### Searching crystals of three elements for a target density

Among 10 crystals of three elements, one with a density of 5.375 g/cm³, within 0.200 g/cm³, is sought. Each candidate gets a separate PET-OMat-S calculation in UPET 0.3.1. For guidance, the mean atomic mass of each candidate is given here.

| candidate | structure | mean atomic mass (u) |
|---|---|---|
| CeH3O3 | P6_3/m | 27.3 |
| MnFeCo2 | Immm | 57.2 |
| EuNiGe3 | I4mm | 85.7 |
| TiAg2Au | P4/mmm | 115.1 |
| SrTiO3 | Imma | 36.7 |
| MgRuO3 | R-3 | 34.7 |
| HfSiN2 | P4/mmm | 58.6 |
| Ta2MnFe | P4/mmm | 118.2 |
| Nb2SeS | P-6m2 | 74.2 |
| WSbP | Cmc2_1 | 112.2 |

The choice draws on earlier results for crystals of three elements: there, a higher mean atomic mass usually comes with a higher density.

1. The first candidate is MnFeCo2, with a density of 8.243 g/cm³.
2. Above the target. Next is CeH3O3, whose mean atomic mass is lower at 27.3 u, giving 4.455 g/cm³.
3. The last two results, joined by a straight line, place the target at a mean atomic mass of about 34.6 u. MgRuO3, at 34.7 u, is nearest and gives 5.358 g/cm³.

That matches the target of 5.375 g/cm³, so this is the crystal sought. The search ends after three runs.